The target is a density of 4.803 g/cm³ for CdSi2SnO7 (C2), within 0.007 g/cm³, and the setting to be found is the biaxial strain in the (001) plane. All runs use MACE-MPA-0 in MACE. Runs are possible at -1.5, -0.75, 0, +0.75 and +1.5 % and at no other setting.

We start at 0 %, which gives 4.875 g/cm³. The value so far is too high. Since stretching a crystal usually lowers its density, the next run moves to +0.75 %, which gives 4.840 g/cm³. Drawing a straight line through the last two results gives about +1.54 % for the target. The closest setting that can be run is +1.5 %. It gives 4.807 g/cm³. This meets the tolerance, and no further runs are needed.